Sought is the crystal among 9 crystals of two elements with a minimum direct gap of 1.88 eV, within 0.10 eV. The minimum direct gap is calculated one candidate at a time with PBEsol in Quantum ESPRESSO. Structures relaxed beforehand with rev-vdW-DF2 were used. Each candidate is listed below together with its known mean atomic mass.

<table>
<tr><th>candidate</th><th>mean atomic mass (u)</th></tr>
<tr><td>PbS (Cmcm)</td><td>120</td></tr>
<tr><td>SiC (wurtzite)</td><td>20</td></tr>
<tr><td>Ge5O6 (P2_1/c)</td><td>42</td></tr>
<tr><td>BN (Fmm2)</td><td>12</td></tr>
<tr><td>WTe2 (P6_3/mmc)</td><td>146</td></tr>
<tr><td>PbS (rock salt)</td><td>120</td></tr>
<tr><td>PbO (P4/nmm)</td><td>112</td></tr>
<tr><td>GeS (Pnma)</td><td>52</td></tr>
<tr><td>GeSe (R3m)</td><td>76</td></tr>
</table>

In choosing among the candidates, use is made of the observation that, for crystals of two elements, a higher mean atomic mass mostly goes with a smaller minimum direct gap.

For GeS, the first candidate, the minimum direct gap comes out as 1.10 eV.

Since the value is too low, BN is calculated next for its lower mean atomic mass of 12 u. The result is 4.45 eV.

From a straight line through the two latest results, a mean atomic mass of about 43 u is expected. Of the remaining crystals, Ge5O6 (42 u) is nearest, giving 2.13 eV.

No crystal meeting the target of 1.88 eV was found. The results and the search rule place the required mean atomic mass in the interval from 42 u to 52 u, and this interval is not reached by any candidate not yet computed. The result closest to it was that of Ge5O6, with 2.13 eV.